To find which of 10 crystals that contain oxygen has a minimum direct gap of 1.2 eV, within 0.2 eV, we run M11-L calculations in VASP 6.6.1 on one candidate at a time. The structures used here come from an earlier relaxation with r2SCAN, a different method.

Here are the candidates with their known mean atomic mass:

```
candidate  structure  mean atomic mass (u)
ZrSiO4      I4_1/amd                 30.55
RbKNb2O6         R3m                 40.64
KNaNb2O6         R3m                 34.39
CaO        rock salt                 28.04
YBiO4           C2/c                 60.31
LaBiO4          C2/c                 68.65
MgO        rock salt                 20.15
CsKNb2O6         R3m                 45.38
AlCuO2      P6_3/mmc                 30.63
KLiNb2O6         R3m                 32.78
```

For crystals that contain oxygen, earlier results suggest that the minimum direct gap is mostly smaller when the mean atomic mass is higher. We let this guide the search. Candidate one is CsKNb2O6, and its minimum direct gap is 3.2 eV. This lies above the target. A crystal with a higher mean atomic mass comes next, namely LaBiO4 (68.65 u), and the result is 1.3 eV. This crystal meets the target within the tolerance, and the search ends after two runs.